# Volume per atom of GaInAs2 (R3m) as a function of strain along [0001] under uniaxial stress

The aim is to find the strain along [0001] under uniaxial stress at which the volume per atom of GaInAs2 (R3m) reaches 25.682 Å³, within 0.010 Å³. This is determined from PBEsol calculations in GPAW. The available settings are limited to 0, +0.5, +1 and +1.5 %.

The first run, at 0 %, gives 25.531 Å³. The next run uses +0.5 % and gives 25.610 Å³. It was chosen because the value so far is too low and stretching a crystal usually gives it more volume. Fitting a straight line to the last two results puts the target near +0.96 %. The run is made at +1 %, the nearest available setting, giving 25.680 Å³. The result lies close enough to the target of 25.682 Å³, so no further run is needed.